We screen 10 crystals of space group C2 that contain sulfur for a band gap of 0.949 eV, within 0.090 eV, calculating one candidate after another with r2SCAN in VASP. Structural relaxation preceded these calculations and was done with PBEsol.

Known values of the mean atomic mass for the candidates:

```
candidate,mean atomic mass (u)
Pb2TeS,143.51
Ti2RuSeS2,56.65
Al2In2Se5S,71.05
Si2SeS3,38.55
GeSeS,61.22
Zr2HfTiS6O2,52.76
Zr2HfTiSO7,46.07
Si2Se3S,54.19
KCrSb2S7,50.82
SiSnS4,45.84
```

The choice is guided by earlier results for crystals of space group C2 that contain sulfur: where the mean atomic mass is higher, the band gap is mostly smaller. The first candidate is Pb2TeS, with a band gap of 0.598 eV. To raise the result, Al2In2Se5S is chosen for its lower mean atomic mass of 71.05 u. It gives 0.921 eV. This lies within tolerance, so this crystal is the one sought.